A screen of crystals of space group P3m1 by elastic constant C11

The question here is which of 10 crystals of space group P3m1 reaches an elastic constant C11 of 90 GPa, within 10 GPa. Candidates are calculated one after the other with SevenNet-0, using SevenNet. The table below lists the mean nearest-neighbour distance of each candidate, taken from earlier calculations.

| candidate | mean nearest-neighbour distance (Å) |
|---|---|
| Mg2TeS | 2.579 |
| Al6SbN5 | 1.972 |
| Si7GeC8 | 1.902 |
| Sn2PbTe2Se | 3.131 |
| Cd6TeSe5 | 2.703 |
| AlInCo2Cu2 | 2.552 |
| Zn2Cd2TeSe3 | 2.580 |
| Hg6TeSe5 | 2.724 |
| ZrTiNbO6 | 2.122 |
| ZrHfTaN3 | 2.237 |

Within crystals of space group P3m1, previous results show an opposite trend between the two properties: as the mean nearest-neighbour distance increases, the elastic constant C11 mostly decreases. The next candidate is chosen with this in mind. Hg6TeSe5 is calculated first, with a result of 49 GPa. Too low, so the next choice is Zn2Cd2TeSe3, whose mean nearest-neighbour distance is smaller (2.580 Å). The result is 64 GPa. By a linear estimate from the last two results, the target corresponds to a mean nearest-neighbour distance near 2.330 Å. The closest remaining candidate is ZrHfTaN3 (2.237 Å), which yields 403 GPa. A linear estimate from the last two results places the target near a mean nearest-neighbour distance of 2.554 Å. The closest remaining candidate is AlInCo2Cu2, at 2.552 Å. It gives 208 GPa. That is above the target. The next candidate therefore has a larger mean nearest-neighbour distance: Mg2TeS, at 2.579 Å, which gives 67 GPa. The closest result in this search was 67 GPa, for Mg2TeS. According to the results and the rule used to choose candidates, the wanted crystal would need a mean nearest-neighbour distance between 2.552 Å and 2.579 Å. Among the candidates not yet tried, none lies in that range, so the search closes without a match.